### Selection by formation energy from crystals of three elements

This entry searches 11 crystals of three elements for a formation energy of -0.8300 eV/atom within 0.1000 eV/atom, calculating one candidate at a time by PBEsol in the unnamed plane-wave code.

I list the candidates with their mean atomic mass, which is known in advance.

| candidate | structure | mean atomic mass (u) |
|---|---|---|
| Al2SbAs | P3m1 | 62.7 |
| GeCO4 | P2 | 24.8 |
| CsNaSe | P4/nmm | 78.3 |
| Cd8Cu3Pt | Pm-3m | 107.1 |
| HfTa4C5 | C2/m | 96.2 |
| HfWO5 | I4mm | 63.2 |
| WMo2N3 | C2/m | 69.6 |
| TaSiAs | P4/nmm | 94.7 |
| HfTiN2 | P-6m2 | 63.6 |
| TaNbO5 | P2_1/m | 50.6 |
| TiTaO4 | P-4m2 | 48.8 |

Earlier results for crystals of three elements show that those with a higher mean atomic mass mostly have a higher formation energy, and I use this to guide the choice. Beginning with Cd8Cu3Pt, I get 0.0600 eV/atom. That is too high, so I turn to a crystal with a lower mean atomic mass: TaSiAs, whose mean atomic mass is 94.7 u. It gives -0.5900 eV/atom. The value exceeds the target. Next comes CsNaSe, with a lower mean atomic mass of 78.3 u, and it gives -0.8060 eV/atom. The search is complete after three runs, since this is the crystal sought.